Which of 8 crystals of space group Cmcm has a formation energy of -0.62 eV/atom, within 0.07 eV/atom? We calculate the formation energy one candidate at a time with vdW-DF-C09 in SIESTA.

Earlier calculations give the mean nearest-neighbour distance for every candidate, as the following table shows.

| candidate | mean nearest-neighbour distance (Å) |
|---|---|
| LaTe3 | 3.19 |
| SnS | 2.64 |
| SrRuO3 | 2.10 |
| CdS | 2.65 |
| ZnS | 2.42 |
| WO3 | 1.82 |
| Ag2AuBr3 | 2.71 |
| Ag2AuCl3 | 2.59 |

Among crystals of space group Cmcm, a larger mean nearest-neighbour distance mostly goes with a higher formation energy, according to earlier results. This guides which candidate we try.

1. Our first calculation, for Ag2AuCl3, yields -0.48 eV/atom.
2. This is too high, so we move to a crystal with a smaller mean nearest-neighbour distance: ZnS, with 2.42 Å. It gives -0.63 eV/atom.

The search therefore ends with this crystal as the one we are looking for.